For a set of 10 crystals of space group P6_3mc, the task is to find one with a mean nearest-neighbour distance of 2.296 Å, within 0.040 Å. Candidates are calculated one by one with WC in SIESTA. For every candidate, the mean atomic mass is known beforehand, as shown below.

```
candidate  mean atomic mass (u)
LuAuSn                    163.5
NbAlWC                     78.9
SiC                        20.0
TiGeO4                     30.7
TiSiC2                     25.0
ZnS                        48.7
HgS                       116.3
MgTe                       76.0
HfSiC2                     57.6
SnC                        65.4
```

The next candidate was chosen using a trend from earlier results for crystals of space group P6_3mc: a higher mean atomic mass mostly goes with a larger mean nearest-neighbour distance. Starting with MgTe, the calculated mean nearest-neighbour distance is 2.805 Å. Since the value is too high, the next candidate is SiC, with a lower mean atomic mass of 20.0 u. Its result is 1.895 Å. The last two results give a linear estimate of about 44.7 u for the mean atomic mass. Among the candidates left, ZnS is closest with 48.7 u, and its result is 2.316 Å. This crystal is therefore the one the search was looking for.